Target mean nearest-neighbour distance of K2Al2Sb2O7 (P-3m1): scan over shear strain between [1-100] and [0001]

This search looked for the shear strain between [1-100] and [0001] at which K2Al2Sb2O7 (P-3m1) had a mean nearest-neighbour distance of 1.9439 Å, within 0.0005 Å. All runs used r2SCAN+D3(BJ)-ATM in the unnamed code. Only the settings 0, +1.2, +2.4 and +3.6 % were accessible to the calculations.

A first run was made at 0 %. It gave 1.9510 Å. The first result, obtained at the end of the available range, was too high. Only one direction was left to search, and +2.4 % was tried next. It gave 1.9437 Å. That result was close enough to 1.9439 Å, so the search stopped after two runs.